### Searching crystals that contain vanadium for a target maximum lasting d-shell moment

One candidate at a time, PBEsol+DMFT calculations in w2dynamics 1.1.5 on the bands of Quantum ESPRESSO 7.5 give the maximum lasting d-shell moment of 14 crystals that contain vanadium, until one reaches 2.714 μB within 0.080 μB. All structures were taken after a relaxation with PBEsol. The DMFT results are for the paramagnetic state at 600 K.

Previous calculations supply the following values of maximum instantaneous d-shell moment:

| candidate | structure | max. instantaneous moment of a d shell (μB) |
|---|---|---|
| Nb3VCN3 | P3m1 | 1.732 |
| VZnO3 | Cmcm | 1.590 |
| NbV3 | P4/mmm | 1.957 |
| VGaCo2 | Heusler | 1.825 |
| VPd3 | I4/mmm | 2.151 |
| NbV3C4 | Pm-3m | 1.739 |
| TiTaVC3 | Imm2 | 1.745 |
| VC | Cmcm | 1.748 |
| VAg2 | Immm | 3.078 |
| VWO4 | Pmn2_1 | 1.982 |
| VAu2 | Immm | 2.757 |
| VO2 | rutile | 1.571 |
| ZrTaV4 | I2_12_12_1 | 1.911 |
| NbVN2 | P3m1 | 1.762 |

Among crystals that contain vanadium, a larger maximum instantaneous d-shell moment has mostly gone with a larger maximum lasting d-shell moment in earlier results, and the search uses this. We begin with NbV3C4. Its maximum lasting d-shell moment comes out as 0.159 μB. Too low. The next candidate should have a larger maximum instantaneous d-shell moment, so we take VAu2 (2.757 μB). Its result is 2.249 μB. Based on a straight line through the last two values, the target lies at a maximum instantaneous d-shell moment of approximately 2.983 μB. The closest candidate not yet calculated is VAg2, at 3.078 μB, and its result is 2.662 μB. The search stops here, since this crystal meets the requirement. It took three runs.